This entry seeks the share of S replaced by Se at which Mg3ZnS4 (Pm-3m) has a volume per atom of 19.86 Å³. A deviation of 0.10 Å³ is accepted. The runs use SevenNet-l3i5 in SevenNet 0.13.0. Only the settings 0, 25, 50, 75 and 100 % are available for runs.

The first run, at 25 %, gives 18.40 Å³.

The target is higher. With one run only, the way to go is unclear. The next run is at 75 %. It gives 19.85 Å³.

The result matches the target of 19.86 Å³ within the tolerance. The search stops after two runs.